Goal: among 10 crystals of four elements, find one whose density is 7.689 g/cm³ within 0.080 g/cm³. Method: r2SCAN+D3(BJ) calculations in VASP 6.6.1, one candidate after another. The table below lists the mean atomic mass of each candidate, which is already known.

```
candidate,structure,mean atomic mass (u)
GaAgSeS,P-6m2,72.16
WMo3Se2S6,Cm,68.50
AlB3P2N2,P3m1,18.67
ReMo3Se2S6,P3m1,68.70
TaNbTe2Se2,P3m1,114.50
NbW3SeS7,P3m1,78.98
Zr2HfSnTe8,Cm,125.04
Sc2CdSnO6,P-3m1,41.70
Ta2ReMoS8,Pmm2,75.05
ZrPtSe2S2,Pm,84.73
```

Earlier results for crystals of four elements show that those with a higher mean atomic mass mostly have a higher density. This rule guides the choice of the next candidate.

The first candidate is WMo3Se2S6. Its density comes out as 6.133 g/cm³. Too low. Following the rule of thumb, we pick TaNbTe2Se2, with a higher mean atomic mass of 114.50 u. The result is 7.688 g/cm³. The value is within the tolerance. This crystal is therefore the one sought, and the search ends after two runs.